Searching crystals that contain tantalum for a target elastic constant C44

The aim is to find a crystal among 16 crystals that contain tantalum whose elastic constant C44 is 28.0 GPa, accurate to 6.0 GPa. Candidates are run one at a time with PET-OMat-S in UPET 0.3.1.

Earlier calculations give the following volumes per atom for the candidates.

| candidate | structure | volume per atom (Å³) |
|---|---|---|
| Ta2Co9W | R3m | 11.84 |
| Ta7Ni6 | R-3m | 14.50 |
| Ta2GaC | R3m | 14.43 |
| HfTa2N3 | P-6m2 | 11.30 |
| Ta2VC3 | I4/mmm | 10.64 |
| TaSi3Ge4 | P-43m | 23.27 |
| TiTaIrMo | F-43m | 15.89 |
| Ta2Nb2CN2 | I-4m2 | 12.26 |
| TaCrN2 | R-3m | 9.66 |
| Zr3TaC4 | R-3m | 12.53 |
| TaAl4Co | R-3m | 16.98 |
| Ti4Ta2CN | P-3m1 | 14.19 |
| TaN | rock salt | 10.78 |
| TaNb4N5 | P-6m2 | 11.07 |
| TaRuN2 | P6_3/mmc | 10.37 |
| TiTa4N5 | P-6m2 | 10.74 |

For crystals that contain tantalum, previous results suggest that the elastic constant C44 is usually lower when the volume per atom is larger. This steers the search. A first calculation, for Ta7Ni6, yields an elastic constant C44 of 78.3 GPa. The result is too high. Choosing a larger volume per atom, we take TaAl4Co, whose volume per atom is 16.98 Å³, and get 102.5 GPa. Contrary to the rule of thumb, TaAl4Co takes us further from the target. The volume per atom evidently does not decide everything, and we carry on. Since the value is too high, a crystal with a larger volume per atom comes next. That is TaSi3Ge4, at 23.27 Å³, and it yields 32.2 GPa. The result meets the target of 28.0 GPa, so this is the crystal we wanted.